Crystals of space group P2_1/m: selection by band gap

This search looks for a crystal among 13 crystals of space group P2_1/m whose band gap comes to 1.233 eV, to within 0.100 eV. Each is calculated in turn with SCAN in VASP 6.6.1. All structures were relaxed with PBEsol before these calculations.

Known mean atomic mass for each candidate:

| candidate | mean atomic mass (u) |
|---|---|
| Pt2SiGe | 123 |
| TaVO5 | 45 |
| Ge2SiN4 | 33 |
| CoPtB2 | 69 |
| Hf2NiPtSi2 | 111 |
| PbSO3 | 57 |
| Pd2SiGe | 78 |
| CdPbO2 | 88 |
| Ni2SiGe | 55 |
| PdPtSi2 | 89 |
| HfSi2N4 | 42 |
| Si4Ge3Sn | 56 |
| Si2PbN4 | 46 |

For crystals of space group P2_1/m, a higher mean atomic mass has mostly gone with a smaller band gap in earlier results. That trend steers the selection.

Starting with Pd2SiGe, the band gap comes out as 0.000 eV.

This lies below the target. A crystal with a lower mean atomic mass is tried next: Ni2SiGe, at 55 u. The result is 0.000 eV.

Result too low. Next candidate Ge2SiN4, mean atomic mass 33 u, lower than before. Result 3.222 eV.

A straight line through the last two results puts the target at a mean atomic mass of about 47 u. Closest remaining: Si2PbN4 (46 u), giving 1.191 eV.

This crystal is the one the search was looking for.